Among 11 crystals that contain carbon, one is sought whose transverse speed of sound equals 4.19 km/s within 0.07 km/s. Each candidate is calculated in turn with PET-OMAD-S in UPET.

The table lists each candidate together with its mean atomic mass, which is already known.

```
candidate,mean atomic mass (u)
HfTa5C6 (P-3m1),96.28
Ti2WCN2 (P3m1),53.27
TaNbW2C2N2 (Pm),86.70
Ta2Nb3VC6 (C2/m),63.64
Zr3NbC4 (Pm-3m),51.83
HfRuWC (P-6m2),118.85
HfTa2CN2 (P3m1),96.74
Al2CS (P3m1),24.51
Nb3CN2 (C2/m),53.12
HfNbC2 (I4_1/amd),73.85
ZrTi2C3 (I4/mmm),37.17
```

The choice is guided by earlier results for crystals that contain carbon, in which a higher mean atomic mass was mostly accompanied by a lower transverse speed of sound.

For the first candidate, Ti2WCN2, the calculated transverse speed of sound is 3.96 km/s. Since the result is below the target, a crystal with a lower mean atomic mass is chosen next. This is Zr3NbC4, whose mean atomic mass is 51.83 u, and its result is 4.65 km/s. Because the last result is too high, the search moves to a crystal with a higher mean atomic mass, namely Nb3CN2 (53.12 u). The result is 4.00 km/s. The search ended without a match. Judging from the results so far and the rule that guided the search, the sought crystal should have a mean atomic mass between 51.83 u and 53.12 u, but none of the untried candidates falls in that range. The closest result, 4.00 km/s, belonged to Nb3CN2.